Finding a crystal with a set minimum direct gap among crystals that contain gallium

Which of 12 crystals that contain gallium has a minimum direct gap of 2.282 eV, to within 0.100 eV? We calculate the minimum direct gap with PBE0@PBE in GPAW, one candidate at a time. The crystal structures used here had been relaxed beforehand with PBE+D3(BJ). We start from the mean atomic mass of the candidates, known in advance and given in the following table.

```
candidate      structure  mean atomic mass (u)
GaS                 R-3m                    51
GaInS2            P6_3mc                    62
Al2GaB3N6             Cm                    20
Ga4TeSe2S           P2/m                    75
GaSe                 R3m                    74
Ga2In2Se3S            Cm                    80
GaIn3Te2Se2           Cm                   103
Al2Ga5InSe8         P3m1                    72
Ga3InTeSe3          P3m1                    86
Ga3In9TeSe6S5       P31m                    84
Al2GaBN4              Cm                    24
Ga4TeSe3            P3m1                    80
```

Among crystals that contain gallium, a higher mean atomic mass has mostly gone together with a smaller minimum direct gap in earlier results, and this guides our choice. We begin with GaIn3Te2Se2, for which the calculation gives 1.164 eV. The value lies below the target. Moving to a lower mean atomic mass, we calculate Ga2In2Se3S, whose mean atomic mass is 80 u, and get 1.864 eV. A straight line through the last two results puts the target at a mean atomic mass of about 66 u. Among the crystals left, GaInS2 comes nearest, with 62 u, and it gives 2.483 eV. A linear estimate from the last two results points to a mean atomic mass of about 68 u. Of those left, Al2Ga5InSe8 is nearest at 72 u. It gives 2.243 eV. This is the crystal we were looking for, and the search ends here after four runs.